Among 11 crystals of three elements, we look for a minimum direct gap of 5.530 eV, allowing 0.200 eV. Candidates are calculated one after another with TASK in VASP 6.6.1. The geometries used here come from earlier relaxations with r2SCAN. The mean atomic mass is already known for each candidate and is listed below.

```
candidate,structure,mean atomic mass (u)
HfRuTe,half-Heusler,135.7
Al3SbAs2,I-4m2,58.8
TiZnN2,P3m1,35.3
Zn2TeSe,I-42d,84.3
Ba4Ta2O9,P6_3/m,70.3
AlInAs2,R3m,72.9
MgHgO2,R-3m,64.2
LiAlO2,R-3m,16.5
GaAlN2,I-42d,31.2
AlAgS2,I-42d,49.7
ScAuGe,half-Heusler,104.9
```

For crystals of three elements, earlier results suggest that the minimum direct gap is mostly smaller where the mean atomic mass is higher, and the search follows this trend. Starting with HfRuTe, we obtain a minimum direct gap of 0.736 eV. The value is too low, and Ba4Ta2O9, having a lower mean atomic mass of 70.3 u, is therefore examined. It gives 5.501 eV. The search ends here, since this crystal is the one that matches 5.530 eV.